This section finds, by PBE calculations in GPAW 26.7.0, the biaxial strain in the (111) plane at which the density of Rb3NaMg4F12 (Im-3m) comes within 0.01 g/cm³ of 3.56 g/cm³. Calculations are available only at 0, +0.75, +1.5 and +2.25 %.

Starting at +1.5 %, the value obtained is 3.60 g/cm³. The result is too high. The next setting, +2.25 %, was taken on the side indicated by the fact that stretching a crystal usually lowers its density. It gave 3.56 g/cm³. The deviation from the target 3.56 g/cm³ is within the tolerance, so the search stops here.